We have 13 sheets that contain aluminium. We want one with a minimum direct gap of 1.981 eV, give or take 0.050 eV. Each candidate is calculated in turn with PBEsol in GPAW.

Previous calculations already give one property for each candidate. That property is the mean nearest-neighbour distance. The table shows it.

```
candidate       mean nearest-neighbour distance (Å)
Al3GaIn2Te3Se6                                 2.53
AlGaIn2Te2Se2                                  2.57
Al3GaIn2S9                                     2.36
AlPS4                                          2.11
ZnAl2S4                                        2.26
MgAl2S4                                        2.27
AlSbTe2Se                                      2.81
ZnAl2Se4                                       2.40
AlBSb2                                         2.25
Al3P2N                                         1.96
AlGa2Sb3Se9                                    2.64
BeAl2S4                                        2.24
AlSbTeSe2                                      2.73
```

The trend holds within sheets that contain aluminium. Earlier results link a larger mean nearest-neighbour distance to a smaller minimum direct gap in most cases. So the mean nearest-neighbour distance guides the choice. The first candidate is AlPS4. Its minimum direct gap comes out as 2.141 eV. Too high. The next choice is AlBSb2, whose mean nearest-neighbour distance is larger, at 2.25 Å. Its result is 1.028 eV. Below the target, so we move to a smaller mean nearest-neighbour distance. BeAl2S4 (2.24 Å) yields 1.962 eV. The target was 1.981 eV. This crystal meets it, so the search stops here.